Among 10 crystals that contain magnesium, a crystal is sought whose minimum direct gap is 3.467 eV, within 0.100 eV. Each candidate is calculated in turn with HSE03, using VASP. Before these calculations, the structures were relaxed with PBEsol, which is not the method used here.

Known values of the mean atomic mass for the candidates are as follows.

```
candidate         mean atomic mass (u)
Mg4GaCuO6 (P2/m)                 27.21
Y4MgP4O (P-43m)                  51.98
MgSc4P4O (P-43m)                 34.40
MgAl2C2 (P-3m1)                  20.46
MgSe (rock salt)                 51.64
Mg2CrSO8 (Amm2)                  21.72
MgSc2S4 (spinel)                 34.64
MgV2O6 (C2/m)                    24.69
MgIn2S4 (spinel)                 54.60
MgZnHgTe3 (Imm2)                112.18
```

Previous calculations on crystals that contain magnesium show a tendency for the minimum direct gap to be smaller when the mean atomic mass is higher, and this informs the selection.

The first candidate is MgSc4P4O, whose minimum direct gap comes out as 0.486 eV. As the value is below the target, Mg2CrSO8 is tried next, having a lower mean atomic mass (21.72 u). It yields 3.523 eV. The crystal therefore meets the requirement, and the search stops after two runs.